I want to find, among 11 crystals of three elements, one with a volume per atom of 16.079 Å³, within 0.700 Å³. I compute the candidates one after another with MS2 in VASP. I use the known mean atomic mass of each candidate, given in this table:

```
candidate  structure  mean atomic mass (u)
Li6MgCl8       Fm-3m                 23.30
InAg6Sn        Fm-3m                110.09
InAlSb2        P-4m2                 96.33
CdNi2Ru      Heusler                 82.72
CuPd5Sn6       P-3m1                108.99
Ta6SnSb         Pm-3                165.77
BaTiSe3         P3m1                 84.42
SiGe3O8         Immm                 31.16
Ti5C2N3         R-3m                 30.54
Ge4Te3S        Pm-3m                 88.17
Zn2SeS        P6_3mc                 60.45
```

Earlier results for crystals of three elements show that those with a higher mean atomic mass mostly have a larger volume per atom. I use this to guide the choice of the next candidate.

I begin with CdNi2Ru and obtain a volume per atom of 13.259 Å³.

With the result below the target, I go to a higher mean atomic mass and calculate InAlSb2 (96.33 u). It gives 31.838 Å³.

I estimate with a straight line through the last two results that the target lies at a mean atomic mass of about 84.79 u. The nearest remaining candidate, BaTiSe3 (84.42 u), gives 26.805 Å³.

Outcome: no crystal found. The window for the mean atomic mass set by the results and the search rule runs from 82.72 u to 84.42 u, and I have no untried candidate inside it. Closest result: CdNi2Ru, 13.259 Å³.